The aim was to find the pressure at which the lattice parameter c of SiGeO4 (P6_3mc) reached 8.82 Å, within 0.02 Å. Calculations with PBEsol in GPAW were used to answer this. Only the settings 0, 5, 10 and 20 GPa were available for the runs.

The search began at 10 GPa, which gave 8.74 Å. The current value was too low, and pressure usually shortens the lattice parameters. Accordingly, 0 GPa was chosen as the next setting. Its run gave 8.94 Å. The last two runs, joined by a straight line, pointed to about 6.0 GPa. At 5 GPa, the closest available setting, the result was 8.83 Å. The tolerance was met at this point, and the search ended.

The complete set of runs, in the order they were submitted, is given in the table that follows.

| pressure (GPa) | c (Å) |
|---|---|
| 10 | 8.74 |
| 0 | 8.94 |
| 5 | 8.83 |